Suppose we need the minimum direct gap of CdSe (wurtzite) to be 1.084 eV, within 0.004 eV. We find the biaxial strain in the (0001) plane that achieves this by calculating with r2SCAN+rVV10 in VASP 6.6.1 at one setting after another. Keep in mind that a different method, PBEsol, was used to relax the crystal structures before these calculations were done. The available settings are -3, -2, -1 and 0 %. Any answer therefore has to be one of these values.

Our first calculation is at 0 %. The result is 1.091 eV.

We started at the edge of the range of settings. That result was too high, which left only the settings on one side as candidates. Of these, -1 % came next, with a result of 1.072 eV.

The target of 1.084 eV falls between the results of the neighbouring settings -1 % and 0 %. Because neither result is within the tolerance and there is nothing in between to try, the search ends here. The closest result, 1.091 eV, comes from 0 %. A straight-line estimate between the two gives about -0.4 %.